Screening point defects in crystals that contain titanium for a target maximum gap near the Fermi level

Using PBE+D3(BJ) in VASP, we look for a crystal with a maximum gap near the Fermi level of 1.0 eV, within 0.1 eV, among 11 point defects in crystals that contain titanium. The candidates are calculated one by one.

Earlier calculations give the distance to the site's neighbours of each candidate, listed in the table below.

\begin{tabular}{lrrr}
\hline
candidate & crystal structure & defect & mean distance to neighbours (Å) \\
\hline
HfTiGe2O8 & Pmm2 & 6.25\% Cl & 2.4945 \\
TiSn2Se2S4 & Cm & 16.7\% Cl & 2.6975 \\
TiPI & P3m1 & Si-doped, cell of 27 atoms & 2.5222 \\
Ti2BrN2Cl & R3m & S-doped, cell of 24 atoms & 2.6841 \\
TiSn2S6 & P-3m1 & Ta-doped, cell of 36 atoms & 2.4808 \\
ZrTiS4 & P-3m1 & Bi-doped, cell of 24 atoms & 2.6716 \\
TiS3 & P2\_1/m & 12.5\% Sc & 2.6054 \\
TiSnS4 & P-3m1 & Sc-doped, cell of 24 atoms & 2.5480 \\
TiBr4 & C2/c & 4.17\% S & 2.1954 \\
Ti2CO2 & I-4m2 & N-doped, cell of 25 atoms & 2.0113 \\
Hf2TiS6 & C2/m & Cl-doped, cell of 27 atoms & 2.6195 \\
\hline
\end{tabular}

For point defects in crystals that contain titanium, a larger distance to the site's neighbours mostly goes with a smaller maximum gap near the Fermi level, according to earlier results. This helps us decide which candidate to try. Our first run is for Si-doped TiPI, which gives 0.5 eV. The value is too low, so we choose TiBr4 with 4.17% S, which has a smaller distance to the site's neighbours of 2.1954 Å. The calculation gives 1.0 eV. That meets the target of 1.0 eV within the tolerance, so this is the crystal we wanted.